To find the biaxial strain in the (0001) plane that gives TiPtTe2Se2 (P3m1) a density of 7.985 g/cm³ (within 0.009 g/cm³), I ran VASP with PBE+D3(BJ) at several settings. The calculations can only be done at -0.75, 0, +0.75 and +1.5 %, so those are the values to pick from.

The first run, at +1.5 %, gave 7.808 g/cm³. We are too low at this point. It is known that stretching a crystal usually lowers its density. That points to 0 %, which gives 7.923 g/cm³. A linear estimate from the last two runs puts the target near -0.81 %. I used -0.75 %, the closest setting available. The result was 7.983 g/cm³. This lies within the tolerance of the target. The search took three runs.